### Candidate selection for a required density among crystals of two elements

This memo sets out a search among 15 crystals of two elements for a density of 5.25 g/cm³ within 0.50 g/cm³, calculating one candidate at a time with rSCAN in GPAW.

Known values of mean atomic mass for the candidates are as follows.

| candidate | mean atomic mass (u) |
|---|---|
| YGa2 (P6/mmm) | 76 |
| LaAg (CsCl type) | 123 |
| ZnAu (CsCl type) | 131 |
| LaMg3 (Fm-3m) | 53 |
| GaAs (R-3m) | 72 |
| YF3 (ReO3 type) | 36 |
| K2Te (antifluorite) | 69 |
| MgO (CsCl type) | 20 |
| BP (zinc blende) | 21 |
| LuS (rock salt) | 104 |
| ZrN (NiAs type) | 53 |
| TaN (WC type) | 97 |
| Ge7C (P-43m) | 65 |
| SiGe (P-3m1) | 50 |
| NaH (rock salt) | 12 |

Earlier results for crystals of two elements show that those with a higher mean atomic mass mostly have a higher density. This guides the choice of candidates. First candidate: TaN, giving a density of 15.06 g/cm³. Being too high, this points towards a lower mean atomic mass. The candidate NaH, with a mean atomic mass of 12 u, gives 1.45 g/cm³. From the last two results, a linear estimate puts the target at a mean atomic mass of roughly 36 u. Among those left, YF3 is nearest with 36 u. It yielded 2.96 g/cm³. The last two results, joined by a straight line, point to a mean atomic mass of about 72 u. GaAs, with 72 u, is the closest remaining candidate and gives 5.16 g/cm³. The result lies within tolerance of the target of 5.25 g/cm³, so the search closes with this crystal.